Goal: find, among 15 crystals that contain nickel, a crystal with a mean nearest-neighbour distance of 2.400 Å, within 0.040 Å. We run PBE in VASP on one candidate at a time.

The table below gives the mean atomic mass for all candidates, known in advance.

```
candidate,mean atomic mass (u)
NiPO4 (P3_121),25.6
InNi2Sb (P4/mmm),88.5
Y2Ni3SbCl (R3m),73.0
NiCu (Cmmm),61.1
CoNiPdPt (P4mm),104.8
TiZnNiCu (P4mm),58.9
Al4Co3Ni (R3),42.9
Al2NiIrRu (I4mm),81.2
Ni3Sn (R-3m),73.7
NiCuAg2Au4Sn4 (C2/m),133.4
NiBiO3 (P4mm),63.1
NiPtSiGe (P2_1/m),88.6
SrNiSi2O6 (C2/c),29.8
FeNiB2 (Pmn2_1),34.0
Ni2SbAs (P-6m2),78.5
```

For crystals that contain nickel, a higher mean atomic mass has mostly gone with a larger mean nearest-neighbour distance in earlier results, so that's a useful guide here.

1. The first candidate is InNi2Sb, which gives 2.779 Å.
2. Since the result is above the target, we pick TiZnNiCu with its lower mean atomic mass of 58.9 u. That gives 2.541 Å.
3. From a straight line through the last two results, the target sits at about 41.4 u in mean atomic mass. Nearest of the remaining candidates is Al4Co3Ni (42.9 u), which gives 2.394 Å.

So the search stops here: this crystal is the one, found after three runs.